Task: find the thickness of a hydrogen-capped film with (110) faces at which the band gap of SiGe (zinc blende) reaches 1.28 eV, within 0.05 eV. Calculations with PBE in GPAW 26.7.0 answer this. Calculations can be set up at 4, 6, 7.9 and 9.9 Å and at no other settings.

The first run, at 4 Å, gives 2.16 eV.

The first run already used a setting at the end of the range, and its value came out too high. That leaves only the settings on one side of it, so the next run uses 6 Å. It gives 1.54 eV.

Continuing in the same direction to 7.9 Å gives 1.26 eV.

With this result inside the tolerance, the search ends. It took three runs.

All runs are collected in the following table in the order of execution.

| thickness (Å) | band gap (eV) |
|---|---|
| 4 | 2.16 |
| 6 | 1.54 |
| 7.9 | 1.26 |